For HfSe2 (CdI2 type), the question was at which strain along [0001] under uniaxial stress its density would equal 7.331 g/cm³, within 0.010 g/cm³. It was answered with r2SCAN+D3(BJ) calculations run in VASP 6.6.1. The calculations could be set up only at the following settings: -1.5, 0, +1.5 and +3 %.

A first run was made at 0 %, giving 7.425 g/cm³. The last value was too high. The next setting, +1.5 %, was taken from the side indicated by the fact that stretching a crystal usually lowers its density, and the run gave 7.325 g/cm³. Since this lay within the tolerance, the search was complete.